Problem: which of 11 crystals that contain aluminium has a formation energy of -1.22 eV/atom within 0.04 eV/atom? The formation energy is calculated one candidate at a time with PBE in VASP.

Values of mean nearest-neighbour distance for the candidates, from earlier calculations:

| candidate | structure | mean nearest-neighbour distance (Å) |
|---|---|---|
| Al3Ga2InAs6 | P31m | 2.50 |
| Al5Co2Pt3 | C2/m | 2.53 |
| La2AlCu | P4/mmm | 3.21 |
| AlGa3O6 | Cm | 1.88 |
| AlIn3As4 | P-43m | 2.57 |
| Ti2Cr2AlN3 | P6_3mc | 2.13 |
| Al5Ga3Sb7As | P1 | 2.63 |
| Al4AsPSe3 | P-6m2 | 2.52 |
| Sc3Al2InN6 | P3m1 | 2.01 |
| CaAl8InCo2 | Cmmm | 2.54 |
| AlGa2P3 | P3m1 | 2.38 |

Rule from earlier results, limited to crystals that contain aluminium: a larger mean nearest-neighbour distance mostly goes with a higher formation energy. This rule guides the choice.

1. Calculation begins with Al5Co2Pt3, which gives -0.80 eV/atom.
2. Since the value lies above the target, AlGa2P3 is chosen for its smaller mean nearest-neighbour distance of 2.38 Å. It yields -0.49 eV/atom.
3. Contrary to the guide, AlGa2P3 moves the result away from the target. The mean nearest-neighbour distance is therefore not the only factor, and the search goes on. Since the value lies above the target, AlGa3O6 is chosen for its smaller mean nearest-neighbour distance of 1.88 Å. It yields -2.13 eV/atom.
4. A linear estimate gives about 2.16 Å for the mean nearest-neighbour distance required. Among the candidates not yet calculated, Ti2Cr2AlN3 is closest at 2.13 Å. Its result is -0.93 eV/atom.
5. A straight line through the last two results puts the target at a mean nearest-neighbour distance of about 2.07 Å. Of the crystals left, Sc3Al2InN6 comes nearest, with 2.01 Å, and gives -1.19 eV/atom.

With this result the crystal matches the target of -1.22 eV/atom within the tolerance, and the search stops.